**Search over share of Sn replaced by Ge for a wanted mean nearest-neighbour distance of MgZnSn2O6 (R3)**

Here the share of Sn replaced by Ge is varied until the calculated mean nearest-neighbour distance of MgZnSn2O6 (R3) lies within 0.0070 Å of 1.9489 Å. All runs use PBE in VASP. No runs can be made between the listed settings, which are 0, 25, 50, 75 and 100 %.

The initial run is made at 100 % and returns 1.9227 Å.

With the starting setting at the edge of what is available and its result below the target, the search can only proceed in one direction. It moves to 75 %, where the calculation returns 1.9497 Å.

With this, the target of 1.9489 Å is met within the tolerance, and no further runs are needed.

An interpolation between the calculated points places the exact value of 1.9489 Å at about 75.7 %.